The density of Ti3SiC2 (P6_3/mmc) was to be brought to 4.448 g/cm³, within 0.010 g/cm³, by choice of the biaxial strain in the (10-10) plane. The runs used HSE06 in the unnamed code. Runs were possible only at the following settings: 0, +1, +2 and +3 %.

The run at +3 % came first and gave 4.379 g/cm³.

The result up to this point was too low, and stretching a crystal usually lowers its density. The search therefore went on with +2 %, which gave 4.447 g/cm³. Target met: 4.447 g/cm³ at +2 %, after two runs.